In this example, the question is which of 14 crystals of four elements has a volume per atom of 21.9 Å³, within 0.7 Å³. We calculate the volume per atom for one candidate at a time, using r2SCAN+rVV10 in VASP 6.6.1. To guide the choice, the table below gives the known mean atomic mass for every candidate.

| candidate | mean atomic mass (u) |
|---|---|
| Si4Ge2PbC3 (R3m) | 50.08 |
| AlBAsN (Amm2) | 31.68 |
| GaGe2BiTe5 (P3m1) | 118.00 |
| GeSnTeS (R3m) | 87.75 |
| Mo2TeSe2S (P3m1) | 84.92 |
| Mg3CdSeS3 (R3m) | 45.06 |
| Hf2TaNiSi4 (Pm) | 88.62 |
| Al3SbSeS2 (Cm) | 49.40 |
| HfTiNbN3 (P3m1) | 60.21 |
| Sn4Te2SeS (Pm) | 105.13 |
| Li2NbSbO6 (R-3) | 32.45 |
| HfSnPbC (R3m) | 129.10 |
| V2TeI2O (P4mm) | 83.21 |
| HfPtSe2S2 (P2/m) | 99.27 |

What do earlier results for crystals of four elements tell us? Mostly, a higher mean atomic mass goes together with a larger volume per atom, and we will let this guide the choice. The first candidate is Li2NbSbO6, and its volume per atom comes out as 10.5 Å³. Because the result is too low, we choose Hf2TaNiSi4, whose mean atomic mass of 88.62 u is higher. Its result is 15.3 Å³. This is too low, so a crystal with a higher mean atomic mass is taken next: GaGe2BiTe5, with 118.00 u. It gives 28.9 Å³. Next, we draw a straight line through the last two results. It meets the target near a mean atomic mass of 102.88 u, so we take Sn4Te2SeS, the closest remaining candidate at 105.13 u, and get 29.3 Å³. Here Sn4Te2SeS breaks the rule of thumb, since its result lies further from the target. This shows that mean atomic mass is not everything, so we keep searching. Because the result is too high, we choose HfPtSe2S2, whose mean atomic mass of 99.27 u is lower. Its result is 22.4 Å³. That value is close enough to the target of 21.9 Å³, and this crystal is the one the search was after. It took five runs.